Finding the biaxial strain in the (100) plane that gives AlIn3AsN3 (Pm) the wanted volume per atom

The question for this entry: at which biaxial strain in the (100) plane does the volume per atom of AlIn3AsN3 (Pm) reach 16.55 Å³, within 0.04 Å³? We answer it with PBEsol calculations in VASP. The setup allows runs at -1.2, 0, +1.2 and +2.4 % and at nothing in between.

We start at 0 % and get 16.80 Å³. The current result is too high. It helps to recall that stretching a crystal usually gives it more volume. Following that, we moved to -1.2 %, with a result of 16.53 Å³.

This is within the tolerance, and the search is complete after two runs. Interpolation between our runs puts the exact value of 16.55 Å³ at roughly -1.11 %.